A search among crystals that contain arsenic for a given longitudinal speed of sound

The target is a longitudinal speed of sound of 4.134 km/s, within 0.090 km/s. There are 8 crystals that contain arsenic to choose from. Each is calculated in turn with PET-OMat-S in UPET.

Earlier calculations give the volume per atom of each candidate. The table lists these values.

```
candidate,structure,volume per atom (Å³)
In4Sb3As,P-43m,34.754
Co2SbAsSe2,P2_1,17.172
NiAs2,fluorite,16.975
NiPtAs4,P2_1/c,17.402
Li2NiAs2,Cmcm,16.665
B2SbAs,P-4m2,16.157
B3SbAsP,Cm,14.483
Fe3NiSb7As,Pm,20.087
```

For crystals that contain arsenic, earlier results link the volume per atom and the longitudinal speed of sound. A larger volume per atom mostly means a lower longitudinal speed of sound. The choice of candidates follows this rule.

1. The search begins with B2SbAs. Its longitudinal speed of sound is 6.424 km/s.
2. The result is above the target. The next choice is In4Sb3As, with a larger volume per atom of 34.754 Å³. It gives 3.388 km/s.
3. This is too low, so the next candidate has a smaller volume per atom: NiPtAs4, with 17.402 Å³. It gives 4.849 km/s.
4. The value exceeds the target. Fe3NiSb7As, whose volume per atom is larger at 20.087 Å³, is calculated next. It gives 4.400 km/s.

The screening stops here with no hit. By the guiding rule and the data so far, the volume per atom of the wanted crystal should lie between 20.087 Å³ and 34.754 Å³. Among the untried candidates, none has a volume per atom in this window. The closest value came from Fe3NiSb7As: 4.400 km/s.